# A search among crystals that contain iron for a given elastic constant C13

The target is an elastic constant C13 of 83.20 GPa, within 4.00 GPa. There are 12 crystals that contain iron to choose from. Each is calculated in turn with PBEsol in VASP.

The volume per atom of every candidate is known from earlier calculations. We list them below.

\begin{tabular}{lr}
\hline
candidate & volume per atom (Å³) \\
\hline
NaFe2Sb2 (I4/mmm) & 20.5 \\
Fe6CoPt (P4/mmm) & 11.8 \\
YFeNiSi2 (I-4m2) & 14.4 \\
ZrFe2Si2 (I4/mmm) & 13.4 \\
FeCo4 (I4/mmm) & 10.5 \\
Zr2Fe (I4/mcm) & 18.0 \\
V2CrFe (P4/mmm) & 11.6 \\
CdFeO2 (P4/mmm) & 11.5 \\
FeCoNi (I4mm) & 10.6 \\
Fe2Ni3Pt (P4/mmm) & 11.6 \\
Fe2SbTe (P-6m2) & 16.8 \\
MnFeCo (I4mm) & 10.9 \\
\hline
\end{tabular}

For crystals that contain iron, earlier results link the volume per atom and the elastic constant C13. A larger volume per atom mostly means a lower elastic constant C13. The choice of candidates follows this rule. For CdFeO2, the first candidate, the calculated elastic constant C13 is 129.62 GPa. This is too high, so the next candidate has a larger volume per atom: YFeNiSi2, with 14.4 Å³. It gives 106.20 GPa. A linear estimate from the last two results gives a volume per atom of about 17.2 Å³. The closest remaining candidate is Fe2SbTe, at 16.8 Å³. It gives 84.20 GPa. This matches the target of 83.20 GPa. The search stops with this crystal.